**CoNiF4 (Cmmm): setting volume per atom by biaxial strain in the (001) plane**

Goal: find the biaxial strain in the (001) plane at which the volume per atom of CoNiF4 (Cmmm) reaches 12.042 Å³, within 0.030 Å³. Calculations with MACE-MPA-0 in MACE 0.3.16. Runs are possible only at 0, +1.2, +2.4 and +3.6 %.

The first calculation, at 0 %, returns 11.880 Å³.

As stretching a crystal usually gives it more volume, a value that is too low calls for a step toward +2.4 %. That run gives 12.232 Å³.

The last two runs put the target at about +1.1 % on a straight line. The closest setting, +1.2 %, gives 12.053 Å³.

This is within tolerance of the target, so the search ends.